The aim is to find the uniaxial strain along y that brings the volume per atom of TlCdBr3 (cubic perovskite) to 33.24 Å³, to within 0.07 Å³. Calculations use r2SCAN in the unnamed plane-wave code. The available settings are 0, +0.71, +1.99 and +4.4 %, and runs are limited to these.

A first run at +4.4 % returns 34.03 Å³.

The value so far is too high. Since stretching a crystal usually gives it more volume, the next run uses +1.99 %, which gives 33.25 Å³.

The search ends at +1.99 % with 33.25 Å³, after two runs.